Which of 11 crystals of four elements has a Debye temperature of 399 K, within 9 K? Candidates are run in turn with PET-OMAD-S in UPET.

The volume per atom of each candidate is known from earlier calculations and is listed below.

```
candidate           volume per atom (Å³)
Y4Sb2AsP (P2/m)                    25.58
TiAl7Rh3W (P312)                   14.63
LaLu2ScS6 (Pmn2_1)                 22.16
TiTaSi2Ge2 (F222)                  14.88
Ga4SbAsP2 (Pm)                     22.64
Ga3InB2Sb6 (P3m1)                  25.52
Ga3InAsN3 (Cm)                     16.25
MgZnCdS3 (C222_1)                  22.04
AgSbTeSe (R3m)                     24.76
In2Au2Te3S (C2)                    29.59
MgCd2Hg3S6 (Cm)                    24.61
```

Guiding rule, from earlier results for crystals of four elements: the volume per atom and the Debye temperature mostly move in opposite directions, so a larger volume per atom points to a lower Debye temperature.

Ga4SbAsP2 is calculated first and gives 321 K. The result is too low. Ga3InAsN3, with a smaller volume per atom (16.25 Å³), follows and gives 359 K. Since the result is below target, TiAl7Rh3W is chosen for its smaller volume per atom of 14.63 Å³. It gives 403 K. This is the crystal that was looked for, and the search ends.